Target: volume per atom of 10.53 Å³ for AlGaO3 (Cm), within 0.02 Å³. Setting to vary: biaxial strain in the (001) plane. Calculations with SevenNet-l3i5 in SevenNet. The available settings are -0.75, 0, +0.75 and +1.5 %. Nothing in between can be run.

Run 1, at 0 %, gives 10.30 Å³. Value too low at this point. Stretching a crystal usually gives it more volume, so we try +0.75 % next. The run gives 10.42 Å³. From a straight line through the last two results: about +1.44 %. Nearest setting, +1.5 %, gives 10.53 Å³. This meets the target of 10.53 Å³. Done after three runs.